A surface energy of 1.166 J/m², within 0.040 J/m², is sought among 11 films that contain indium. For this purpose, the candidates are calculated individually with the unnamed code at the r2SCAN level. The following table lists the mean nearest-neighbour distance of the candidates as determined in earlier calculations.

| candidate | crystal structure | film | mean nearest-neighbour distance (Å) |
|---|---|---|---|
| ScInN2(11-20) | R-3m | 8.2 Å | 2.183 |
| GaIn4Bi3As2(100) | I-4m2 | 4.6 Å | 2.699 |
| GaInAs2(11-20) | P3m1 | 6.2 Å | 2.505 |
| InBi(010) | Immm | 18.6 Å | 3.044 |
| Na2In3AgS6(010) | C2/m | 5.7 Å | 2.564 |
| Sc4InN5(110) | I4/mmm | 6.8 Å | 2.206 |
| InAgSe2(110) | I-42d | 10.9 Å | 2.576 |
| Li2ScInO4(100) | I-4m2 | 4.2 Å | 2.097 |
| Al2In2PN3(010) | Cm | 5.3 Å | 1.963 |
| La2InNi2(100) | P4/mbm | 15.0 Å | 2.696 |
| InAgS2(010) | Pna2_1 | 8.2 Å | 2.445 |

For films that contain indium, a larger mean nearest-neighbour distance has been found in earlier results to go mostly with a lower surface energy, and the selection was guided accordingly.

1. For InBi(010), the first candidate, the surface energy is calculated to be 0.347 J/m².
2. With the result below the target, InAgSe2(110) is selected next for its smaller mean nearest-neighbour distance of 2.576 Å. This yields 0.348 J/m².
3. As the value falls short of the target, a candidate with a smaller mean nearest-neighbour distance is chosen, namely Li2ScInO4(100) (2.097 Å), which yields 0.928 J/m².
4. This result is too low, so a crystal with a smaller mean nearest-neighbour distance is taken next: Al2In2PN3(010), with a mean nearest-neighbour distance of 1.963 Å. It gives 1.228 J/m².

No further candidate was identified. On the basis of the calculated values and the rule applied throughout the search, a mean nearest-neighbour distance between 1.963 Å and 2.097 Å would be required, and no untried crystal lies in this range. The closest value obtained was 1.228 J/m², for Al2In2PN3(010).